Calculations with PBEsol in Quantum ESPRESSO are used to find the pressure at which the Fermi velocity of NbW2Mo (Pm) comes to 7.58 ×10⁵ m/s, within 0.01 ×10⁵ m/s. The crystal structures had been relaxed with r2SCAN before these calculations were made. The runs are limited to 0, 2, 4 and 6 GPa, and no other settings can be calculated.

A first run was made at 6 GPa, giving 7.69 ×10⁵ m/s. The first run was made at an end of the available range, and the value obtained was too high. Only settings on one side therefore remain, and 4 GPa is used next. A value of 7.63 ×10⁵ m/s is obtained. Drawing a straight line through the last two results gives about 2.3 GPa for the target. At 2 GPa, the nearest setting available, 7.58 ×10⁵ m/s was found. This agrees with the target of 7.58 ×10⁵ m/s within the tolerance. The search is therefore completed, after three runs.